### PdO (P4_2/mmc): the share of O replaced by Se needed for a wanted lattice parameter a

Question: what share of O replaced by Se gives PdO (P4_2/mmc) a lattice parameter a of 3.295 Å, within 0.030 Å? The runs below use LDA as implemented in SIESTA. I can run calculations only at the following settings: 0, 25, 50, 75 and 100 %.

My first run is at 0 %. It gives 2.998 Å. My first run used the setting at one end of the range, and its result came out too low. That leaves only settings on one side, so I ran 25 % next, which gives 3.111 Å. From a straight line through the last two points, the target lies at roughly 66 %. I use 75 % and get 3.291 Å. That is within the tolerance, so the search ends here.

I summarise all of these runs in the following table, in the order made.

```
share replaced (%)  a (Å)
0                   2.998
25                  3.111
75                  3.291
```